Among 13 films with (11-20) faces, one with an electron affinity of 3.640 eV, within 0.090 eV, was to be found. Candidates were calculated one at a time with HSE06@PBE in GPAW. All structures used here had first been relaxed with PBE. The band gap of each candidate is known from earlier calculations and is listed below.

\begin{tabular}{lrrr}
\hline
candidate & crystal structure & film & band gap (eV) \\
\hline
Ca3Se2S(11-20) & P-6m2 & 6.1 Å & 2.832 \\
LiCl(11-20) & wurtzite & 13.7 Å & 7.114 \\
MgZnCdO3(11-20) & P3m1 & 10.1 Å & 2.472 \\
Mg2AsI(11-20) & R3m & 11.2 Å & 1.927 \\
Al2O3(11-20) & R-3c & 9.6 Å & 4.974 \\
Al2CS(11-20) & P3m1 & 3.5 Å & 2.704 \\
KBiS2(11-20) & R-3m & 4.2 Å & 3.086 \\
La2WO6(11-20) & R-3 & 9.6 Å & 4.790 \\
NaBiSeS(11-20) & R3m & 4.1 Å & 2.893 \\
AlAgO2(11-20) & R-3m & 7.3 Å & 2.667 \\
GaAlP2(11-20) & R3m & 3.9 Å & 2.844 \\
AlBN2(11-20) & R3m & 4.3 Å & 2.433 \\
BaSrF4(11-20) & R-3m & 8.6 Å & 7.467 \\
\hline
\end{tabular}

Among films with (11-20) faces, earlier results indicate that the electron affinity is mostly smaller where the band gap is larger. This served as a guide in the search.

For GaAlP2(11-20), the first candidate, the electron affinity came out as 3.463 eV. Too low, so the search moved to a smaller band gap, choosing MgZnCdO3(11-20) at 2.472 eV. It gave 4.317 eV. By a linear estimate through the last two results, the target lies at a band gap of about 2.767 eV. Among the remaining candidates, Al2CS(11-20) is closest, at 2.704 eV, and gave 3.119 eV. To bring the result up, AlAgO2(11-20) was taken next, as its band gap of 2.667 eV is smaller. It gave 3.635 eV. The target of 3.640 eV is met within the tolerance, so this crystal is the one that was sought.